Adjustment of strain along [0001] under uniaxial stress to obtain a prescribed volume per atom for IrTe6Br3 (R-3c)

The target is a volume per atom of 31.00 Å³ for IrTe6Br3 (R-3c), with an accepted deviation of 0.02 Å³. The required strain along [0001] under uniaxial stress is found from a series of r2SCAN+rVV10 calculations in VASP. The available settings are limited to -0.75, 0, +0.75 and +1.5 %, and no runs are possible at other values.

The first run is made at +0.75 % and gives 31.21 Å³. The next setting is 0 %, since the value so far is too high and stretching a crystal usually gives it more volume. The run with 0 % returns 31.09 Å³.

The last two runs are joined by a straight line, which meets the target at roughly -0.56 %. A run at -0.75 %, the nearest available setting, yields 30.99 Å³. At -0.75 %, the calculated value of 30.99 Å³ is sufficiently close to the target, so no further runs are needed.